Screening of crystals of space group I-42m for a chosen formation energy

Which of 16 crystals of space group I-42m reaches a formation energy of -3.03 eV/atom? A deviation of up to 0.10 eV/atom is accepted. The candidates are calculated one after the other, using r2SCAN in GPAW. The following table gives each candidate with its mean atomic mass, known beforehand.

```
candidate   mean atomic mass (u)
ZnCu2SiTe4                  91.4
In2CdSnP4                   73.1
SrTiAl2O6                   28.5
ScTi2AgO6                   34.5
CoCu2GeTe4                  96.1
GaAg2BiS4                   77.8
ZrHf2GeO8                   54.1
CdCu2GeTe4                 102.8
ZnCu2GeSe4                  72.6
In2CdSnAs4                  95.1
Na3AsS4                     34.0
ZrTi2GeO8                   32.3
LuScIn2O6                   54.6
CdAu2SiS4                   82.8
CdAu2GeTe4                 136.2
Zn3CdO4                     46.6
```

Among crystals of space group I-42m, a higher mean atomic mass mostly goes with a higher formation energy. Earlier results show this. The search uses it as a guide.

In2CdSnP4 is calculated first. It gives -0.29 eV/atom.

Too high. The next pick is SrTiAl2O6, whose mean atomic mass is lower, at 28.5 u. It gives -3.04 eV/atom.

The condition is fulfilled by this crystal. No further candidates are examined.